### Density of AlInO3 (R32) as a function of strain along [1-100] under uniaxial stress

For AlInO3 (R32), the strain along [1-100] under uniaxial stress is sought at which the density equals 5.744 g/cm³, with a tolerance of 0.004 g/cm³. The values are obtained from calculations with SevenNet-0 in SevenNet. For this purpose, computations are limited to the values -1.5, 0, +1.5 and +3 %.

The search begins at 0 %, where the result is 5.776 g/cm³. It is known that stretching a crystal usually lowers its density. As the value at this stage is too high, the search proceeds to +3 %, which gives 5.717 g/cm³. Drawing a straight line through the two most recent runs gives an estimate of about +1.6 %. Of the available settings, +1.5 % lies nearest, and the run there gives 5.747 g/cm³. This agrees with the target within the tolerance, so no further calculation is required.